The thickness of a film with (100) faces at which the surface energy of ScGaN2 (Pmn2_1) attains 1.454 J/m², to within 0.002 J/m², is to be determined. For this purpose, calculations are carried out with PBEsol using VASP 6.6.1. The settings open to calculation are restricted to 5, 6.7, 8.3 and 10 Å.

A first calculation is made at 10 Å, giving 1.413 J/m². The first run was made at the outermost setting available, and the value it gave lies below the target. Only settings on one side therefore remain, and the next run is made at 8.3 Å, which gives 1.449 J/m². The change was in the right sense but insufficient. A run further on, at 6.7 Å, follows and yields 1.453 J/m². The deviation from the target of 1.454 J/m² is within the tolerance, so the search stops here, after three runs in all.